The aim is to find which of 14 crystals that contain nitrogen has a basal-plane phonon-limited resistivity at 300 K of 13.98 μΩ cm, within 0.40 μΩ cm. The basal-plane phonon-limited resistivity at 300 K is calculated for one candidate at a time with PBEsol in the unnamed code.

Earlier calculations give the following values of Fermi velocity for the candidates.

| candidate | structure | mean Fermi velocity (×10⁵ m/s) |
|---|---|---|
| NbN | NiAs type | 4.8 |
| ZrTiCN | R3m | 6.7 |
| TiNbCN | R3m | 6.5 |
| TiTaCN | P4/mmm | 8.0 |
| Hf2CN | P4/mmm | 9.0 |
| ZrHfN2 | R-3m | 8.8 |
| TiNbN | P3m1 | 2.9 |
| Hf2AlN | R-3m | 5.2 |
| ScTiN2 | R-3m | 6.0 |
| Zr2CN | R-3m | 8.2 |
| Hf2CN | R3m | 5.3 |
| TaNbN | P3m1 | 6.4 |
| LaHfN2 | R-3m | 7.2 |
| Zr2CN | P4/mmm | 8.0 |

The choice was guided by earlier results for crystals that contain nitrogen, among which those with a higher Fermi velocity mostly have a lower basal-plane phonon-limited resistivity at 300 K.

1. For the first candidate, TaNbN, the result is 15.36 μΩ cm.
2. Because this is too high, we move to a higher Fermi velocity and calculate ZrTiCN, whose Fermi velocity is 6.7 ×10⁵ m/s. This gives 14.67 μΩ cm.
3. The value lies above the target. The next candidate, LaHfN2, has a higher Fermi velocity of 7.2 ×10⁵ m/s and gives 14.17 μΩ cm.

This crystal meets the target within the tolerance, which ended the search after three runs.